Finding the share of As replaced by P that gives AlGaIn2As4 (Cm) a wanted lattice parameter b

At which share of As replaced by P does the lattice parameter b of AlGaIn2As4 (Cm) reach 4.15 Å, within 0.01 Å? To answer this, calculations with PET-OMAD-S in UPET 0.3.1 are run at several settings. The settings available for the runs are limited to 0, 25, 75 and 100 %.

At 100 %, the initial run gives a value of 4.00 Å.

An extreme setting was used for the first run, and the value it produced is too low. This leaves settings on one side only, and the natural next step is 75 %. That run gives 4.04 Å.

A straight line through the last two runs reaches the target at about 6 %. The nearest available setting is 0 %, and there the result is 4.15 Å.

This meets the target of 4.15 Å within the tolerance, and so the search is finished.